## Finding the share of Ga replaced by Al that gives Ga4FeCo3 (P4/mmm) a chosen lattice parameter c

For Ga4FeCo3 (P4/mmm), the aim is a lattice parameter c of 11.4733 Å, within 0.0020 Å. The share of Ga replaced by Al is varied, and each setting is calculated with PET-OMat-S in UPET. Runs can be carried out at 0, 6.25, 12.5 and 25 %, and at no other setting.

The first setting tried is 0 %. It gives 11.5110 Å. The first run used an extreme setting, and its value was too high. Only settings on one side therefore remain. The next run uses 6.25 %. It gives 11.5017 Å. A linear estimate from the last two results points to about 25.3 %. The closest setting that can be used is 25 %. It yields 11.4720 Å. This lies within the tolerance of the target, and the search ends.